At what strain along [001] under uniaxial stress does the density of MnCoNi2 (Pmmm) reach 8.82 g/cm³, within 0.01 g/cm³? Calculations with CHGNet 0.3.0 in the chgnet package answer this. For this search, the available settings are -4.5, -3, -1.5 and 0 %. Values in between cannot be calculated.

At 0 %, the first run gives 8.67 g/cm³. Our value is too low. Because stretching a crystal usually lowers its density, the search moves toward −1.5 %. That run gives 8.71 g/cm³. A straight line through the last two runs reaches the target near −5.6 %. The closest available setting is −4.5 %. It gives 8.82 g/cm³. That is close enough to 8.82 g/cm³. The search stops after three runs.